**The density of states near the Fermi level of Cu2AuAsSe3S (Cm) as a function of strain along [001] under uniaxial stress**

We determine the strain along [001] under uniaxial stress at which the density of states near the Fermi level of Cu2AuAsSe3S (Cm) reaches 0.555 states/eV per atom, within 0.004 states/eV per atom, using PBE calculations in VASP 6.6.1. Calculations are available only at -3, -1.5, 0, +1.5 and +3 %.

Starting at −3 %, we obtain 0.488 states/eV per atom. Because the first run, at the end of the range, produced a value below the target, the search continued on the only side left. The run at −1.5 % gave 0.516 states/eV per atom. A straight line through the last two runs reaches the target at about +0.6 %. The nearest available setting, 0 %, gives 0.541 states/eV per atom. From the last two runs, a linear estimate puts the target at about +0.8 %. The closest available setting is +1.5 %, which gives 0.557 states/eV per atom. This result lies within the tolerance, which ends the search after four runs.

The runs described above are listed below in the order in which they were made.

```
strain (%)  DOS within 0.2 eV of the Fermi level (states/eV per atom)
−3                                                              0.488
−1.5                                                            0.516
0                                                               0.541
1.5                                                             0.557
```